Aim: to find the share of Zn replaced by Mg at which the Young's modulus of ZnSiN2 (R3m) reaches 222.72 GPa, within 1.00 GPa. Method: PBE+D3(BJ) calculations in the unnamed plane-wave code. No setting other than 0, 33.3, 66.7 and 100 % can be used in the runs.

At 0 % the first result is 235.88 GPa.

The first run used an end setting of the range and its result was too high, so only settings on one side remain. The next is 66.7 %, which gives 222.18 GPa.

This is within the tolerance, and the search ends.